**The biaxial strain in the (11-20) plane required for a target in-plane stress of MgO (wurtzite)**

For MgO (wurtzite), the biaxial strain in the (11-20) plane is sought at which the in-plane stress comes to -1.54 GPa within 0.10 GPa. The runs use rigid-ion Morse in LAMMPS 22 Jul 2025. Calculations are available only at the following settings: -3, -1.5, +1.5 and +3 %.

The search begins at +3 %, with a result of 4.08 GPa. The value so far is too high. Since more stretching needs more tensile stress, the next run uses +1.5 %, which gives 1.82 GPa. A straight line through the two latest runs gives about -0.7 %. Rounded to the nearest setting, -1.5 %, the run yields -1.22 GPa. The change was in the right direction but too small. Going on to -3 % gives -1.79 GPa. Between the adjacent settings -3 % and -1.5 % the result passes through -1.54 GPa, but neither setting gives a value within the tolerance. The best available choice is -3 %, at -1.79 GPa. The target would be reached at about -2.3 % on a straight line between the two results.